**Search for a target band gap among crystals of space group R3m that contain oxygen**

This section searches 10 crystals of space group R3m that contain oxygen for a band gap of 3.1 eV, with a tolerance of 0.1 eV. The band gap of each candidate is computed in turn with VASP 6.6.1 at the HSE06 level. The geometries were taken from earlier relaxations with r2SCAN. Each candidate is listed below with its known mean atomic mass.

| candidate | mean atomic mass (u) |
|---|---|
| NaBrO3 | 30.2 |
| KNbO3 | 36.0 |
| ScInO3 | 41.6 |
| MgGaInO4 | 39.0 |
| CdSnO3 | 55.8 |
| ScSbO3 | 42.9 |
| TiSnPb2O6 | 67.7 |
| WSiSn2O8 | 48.1 |
| MgAl2O4 | 20.3 |
| ZrTiSn2O6 | 47.3 |

Among crystals of space group R3m that contain oxygen, a higher mean atomic mass has mostly gone together with a smaller band gap in earlier results, and the choice was made accordingly. ScSbO3 is calculated first. Its band gap is 4.7 eV. The value exceeds the target. Next is CdSnO3, whose mean atomic mass is higher, at 55.8 u. The result is 1.0 eV. From the last two results, a linear estimate gives roughly 48.5 u for the mean atomic mass. The candidate left that comes nearest is WSiSn2O8 (48.1 u). It gives 3.1 eV. The result matches the target of 3.1 eV, so this is the crystal sought. The search took three runs.